The question is at which biaxial strain in the (111) plane the in-plane stress of NaF (rock salt) reaches -0.923 GPa, within 0.200 GPa. We answer it with PET-OMat-S+D3(BJ) calculations in UPET. Each run must use one of the settings -2, -1, +1 and +2 %. Other settings are not available.

At +2 %, the first calculation gives 1.686 GPa. Known from physics: more stretching needs more tensile stress. With the current value too high, the search moves to +1 % and obtains 0.853 GPa.

A straight line through the last two runs reaches the target at about -1.1 %. The nearest available setting is -1 %, which gives -0.990 GPa. With this, the target of -0.923 GPa is met within the tolerance, and the search stops.